Among 10 crystals of space group I4/m, a crystal with a density of 6.441 g/cm³ (tolerance 0.200 g/cm³) was sought. Each candidate was calculated in turn with MACE-MPA-0 in MACE. The table below gives the known mean atomic mass for every candidate.

```
candidate	mean atomic mass (u)
Au4TeSe5	131
Ca2TiRuO6	33
HfRuPb2O6	79
Sr2NiIrO6	52
ZrTi4N5	35
La2AlGaO6	47
K4NaCl5	36
Al4Co	33
RuSnPb2O6	73
Pt4Ir	195
```

The choice was guided by earlier results for crystals of space group I4/m, among which a higher mean atomic mass mostly went with a higher density.

A first calculation for K4NaCl5 returned 1.913 g/cm³. Since the value fell short of the target, HfRuPb2O6 was chosen for its higher mean atomic mass of 79 u. The result was 9.728 g/cm³. A straight-line estimate through the two latest results pointed to a mean atomic mass near 61 u. Among the candidates left, Sr2NiIrO6 (52 u) was closest. Its result was 6.834 g/cm³. A linear estimate from the last two results placed the target near a mean atomic mass of 48 u. The closest remaining candidate, La2AlGaO6 at 47 u, returned 6.729 g/cm³. Result: no crystal found. The rule used for the search, together with the results obtained, indicated a mean atomic mass between 36 u and 47 u. None of the candidates not yet tried lay within those limits. The closest was La2AlGaO6, at 6.729 g/cm³. In total, four runs were made.